### Selecting a crystal by linear thermal expansion coefficient at 300 K among crystals of space group I4/mmm

Among 12 crystals of space group I4/mmm, a crystal with a linear thermal expansion coefficient at 300 K of 19.10 ×10⁻⁶/K, within 0.40 ×10⁻⁶/K, is sought. Each linear thermal expansion coefficient at 300 K comes from a PET-OMAD-S calculation in UPET, done one candidate after another.

The table below lists the bulk modulus of each candidate, taken from earlier calculations.

```
candidate,bulk modulus (GPa)
Sc3GaN4,200.19
HfTi2CN2,256.29
NbGa3,122.63
Al3Ru2,178.66
CaPd2P2,119.63
V2Al,143.55
Sc3InN4,195.26
Sc2AlIn5,72.59
NbW2,241.62
Sc3AlN4,214.49
YC2,120.67
HfAu2,164.28
```

Among crystals of space group I4/mmm, a higher bulk modulus has mostly gone with a smaller linear thermal expansion coefficient at 300 K in earlier results. The search uses this as a guide.

1. YC2 is the first candidate. Its linear thermal expansion coefficient at 300 K is 10.26 ×10⁻⁶/K.
2. Too low. Next comes Sc2AlIn5, whose bulk modulus is lower at 72.59 GPa, and it gives 18.95 ×10⁻⁶/K.

That value lies within the tolerance, and the search among crystals ends here after two runs.